# Density of MgO (rock salt) as a function of share of Mg replaced by Ba

Calculations with rigid-ion Morse in LAMMPS are used to find the share of Mg replaced by Ba at which MgO (rock salt) has a density of 4.0 g/cm³, within 0.2 g/cm³. Only the settings 0, 25, 50, 75 and 100 % are available for runs.

The initial calculation is performed at 25 % and yields 4.3 g/cm³. A second run at 0 % is needed, because the first value is too high and one run gives no direction. It yields 3.5 g/cm³. 4.0 g/cm³ is bracketed by the results for 0 % and 25 %, two neighbouring settings, but neither result is within the tolerance, so no setting is found. The nearest result, 4.3 g/cm³, was obtained for 25 %. Interpolation along a straight line between the two gives about 16 %.